Calculations with PBE in the unnamed code, one candidate at a time, are to find which of 12 arsenic-doped crystals has a maximum gap near the Fermi level of 0.968 eV within 0.050 eV. Earlier calculations supply the change in volume per atom of the candidates, which the table below collects.

| candidate | crystal structure | defect | change in volume (%) |
|---|---|---|---|
| Cd6Te2SeS3 | P31m | As-doped, cell of 36 atoms | 0.450 |
| Sc4Se2SO3 | C2 | As-doped, cell of 40 atoms | 0.046 |
| Ga5InP6 | Cm | As-doped, cell of 24 atoms | 1.019 |
| ZnS | P6_3mc | As-doped, cell of 36 atoms | 0.841 |
| Sb4Te4SeS | P1 | As-doped, cell of 30 atoms | −3.446 |
| InTlP2S7 | C2 | As-doped, cell of 33 atoms | 1.187 |
| Si7Ge4Sn | Cm | As-doped, cell of 24 atoms | −0.070 |
| CdTe | wurtzite | As-doped, cell of 36 atoms | −1.339 |
| Ge3C5 | P-43m | As-doped, cell of 64 atoms | 0.225 |
| Ga4GeS8 | C2/m | As-doped, cell of 39 atoms | −1.608 |
| Ag3SbS3 | R3c | As-doped, cell of 42 atoms | −0.664 |
| SnP2O7 | P-1 | As-doped, cell of 40 atoms | 2.657 |

In arsenic-doped crystals, as earlier results show, the maximum gap near the Fermi level mostly rises with the change in volume per atom, being larger where the change in volume per atom is larger, and the choice follows this.

Starting with As-doped CdTe, the result is 0.579 eV. This result is too low, so a crystal with a larger change in volume per atom is taken next: As-doped Si7Ge4Sn, with a change in volume per atom of −0.070 %. It gives 0.222 eV. The rule of thumb fails for As-doped Si7Ge4Sn, whose result moved away from the target, so more than the change in volume per atom is at work. The search goes on. Since the result is too low, As-doped SnP2O7 is taken next, with its larger change in volume per atom of 2.657 %. It gives 1.222 eV. Too high. Moving to a smaller change in volume per atom, the next candidate is As-doped Ga5InP6 (1.019 %), which gives 1.001 eV. This is the crystal in question, and no further candidates need be examined.